Calculations with PBE+D3(BJ) in VASP were used to establish the share of Te replaced by Sb at which PtTe2 (CdI2 type) attained a density of states near the Fermi level of 0.378 states/eV per atom, with a tolerance of 0.006 states/eV per atom. The grid of settings comprised 0, 5.56, 8.33 and 16.67 % only.

The search began at 5.56 %, where the value was 0.360 states/eV per atom. As the first result lay below the target and its dependence on the setting was not yet known, the next run was made at 8.33 %. This gave 0.343 states/eV per atom. The straight line through the previous two runs crossed the target at about 2.6 %. At 0 %, the setting nearest to this, the value was 0.389 states/eV per atom. No available setting reproduced the target of 0.378 states/eV per atom within the tolerance. It lay between the results for the neighbouring settings 0 % and 5.56 %. The better of these was 0 %, with 0.389 states/eV per atom, and a straight line through both results crossed the target at approximately 2.1 %.